# Screening crystals of two elements for a target Debye temperature

This search looked for a crystal among 12 crystals of two elements whose Debye temperature was 291 K to within 10 K. Each candidate was calculated separately with MACE-MPA-0 in MACE. Values of mean nearest-neighbour distance for each candidate, taken from earlier calculations, were as follows.

```
candidate           mean nearest-neighbour distance (Å)
PtW3 (Cu3Au type)                                 2.812
FeRu7 (Fm-3m)                                     2.689
GaTe (rock salt)                                  2.961
PaSb2 (P4/nmm)                                    3.115
CuAg7 (Fm-3m)                                     2.908
FeAu3 (C2/m)                                      2.780
Sn3N4 (Fd-3m)                                     2.126
Ga6O (R-3m)                                       2.113
Ba5Si3 (I4/mcm)                                   3.210
Co3Ru (Cu3Au type)                                2.551
Co3Pt2 (C2/m)                                     2.570
Ge4Sn (R3m)                                       2.509
```

Among crystals of two elements, a larger mean nearest-neighbour distance had mostly gone with a lower Debye temperature in earlier results, and the choice was guided by this.

The first calculation, for PaSb2, gave 221 K. To bring the value up toward the target, CuAg7 was taken next for its smaller mean nearest-neighbour distance of 2.908 Å. The result was 218 K. Contrary to the rule of thumb, CuAg7 moved the result away from the target. This showed that mean nearest-neighbour distance alone did not decide the outcome, and the search went on. Being too low, the value called for a crystal with a smaller mean nearest-neighbour distance. FeRu7, at 2.689 Å, was chosen and gave 539 K. A straight line through the last two results put the target at a mean nearest-neighbour distance of about 2.858 Å. Of the remaining candidates, PtW3 came nearest, with 2.812 Å, and it gave 290 K. PtW3 met the target with 290 K, after four runs.